**Screening of crystals of space group Pm by formation energy**

One candidate at a time, PBE+D3(BJ) calculations in VASP are used to find which of 13 crystals of space group Pm reaches a formation energy of -1.648 eV/atom, to within 0.050 eV/atom. The volume per atom of each candidate, taken from earlier calculations, is listed below.

| candidate | volume per atom (Å³) |
|---|---|
| TaMo3Te3S5 | 20.0 |
| InBi2SbTe6 | 32.2 |
| Bi2Sb2TeSe3S2 | 27.3 |
| NbMo3Se5S3 | 19.1 |
| HfW3Te3Se5 | 22.3 |
| NbMo3Se4S4 | 18.8 |
| InSb3Te5Se | 30.2 |
| WMo3Se8 | 20.2 |
| WMoSeS3 | 18.0 |
| Mg2CdSn5O8 | 17.1 |
| Re4Te3SeS4 | 20.1 |
| Ti4Te2Se3S3 | 21.3 |
| Sb2AsPO8 | 14.3 |

Earlier results for crystals of space group Pm show that those with a larger volume per atom mostly have a higher formation energy. This trend, which holds for crystals of space group Pm, was used to guide the choice.

For InSb3Te5Se, taken first, the formation energy is found to be -0.184 eV/atom. To bring the value down, Sb2AsPO8 is calculated (volume per atom 14.3 Å³, smaller): -1.614 eV/atom. This crystal is the one sought, and the search ends here.